For W2MoSe3S3 (single layer) we search for the share of S replaced by Te that gives a band gap of 1.979 eV within 0.020 eV. Each run is a GLLB-SC calculation in GPAW. We did not relax the structures again here. They come from an earlier relaxation with PBE. The setup allows runs at 0, 33.3, 66.7 and 100 % and at nothing in between.

At 100 % the result is 1.750 eV. With the first run at an end of the range and its value too low, there is just one side left to search. Next in line is 66.7 %, giving 1.905 eV.

The value moved toward the target but did not reach it, so we push on to 0 %. The result is 2.177 eV. The linear estimate from the two latest results is about 49 %. At 33.3 %, the nearest available setting, the result is 1.989 eV. This is close enough. The answer is 33.3 %, with 1.989 eV.

For reference, here are all the runs from this entry, in the order they were done.

| share replaced (%) | band gap (eV) |
|---|---|
| 100 | 1.750 |
| 66.7 | 1.905 |
| 0 | 2.177 |
| 33.3 | 1.989 |